Finding a wanted formation energy among crystals that contain molybdenum

Find one of 9 crystals that contain molybdenum whose formation energy is −1.74 eV/atom, within 0.07 eV/atom. You compute the candidates one after another using PBE in VASP.

Previous calculations supply the mean nearest-neighbour distance of all candidates, listed below.

```
candidate   structure  mean nearest-neighbour distance (Å)
KMoO4          I4_1/a                                 1.96
ReW2MoO12        P4mm                                 1.83
GaFe3Mo3Ge         Pm                                 2.59
TiMo             Cmmm                                 2.67
Cr4MoN5          R-3m                                 2.08
Ta2Nb2MoC5       Imm2                                 2.22
Ti2NbMoSi8       C222                                 2.53
HfVMo2           P2/m                                 2.69
W4Mo             I4/m                                 2.75
```

Among crystals that contain molybdenum, those with a larger mean nearest-neighbour distance mostly have a higher formation energy in earlier results, and this guides our choice.

1. You start with GaFe3Mo3Ge, which gives 0.02 eV/atom.
2. That is too high, so the next candidate has a smaller mean nearest-neighbour distance: ReW2MoO12, with 1.83 Å. It gives −1.94 eV/atom.
3. From a linear estimate, the target sits at a mean nearest-neighbour distance of about 1.91 Å. KMoO4, with 1.96 Å, is the nearest candidate left and gives −1.73 eV/atom.

That matches the target of −1.74 eV/atom, and the search ends after three runs.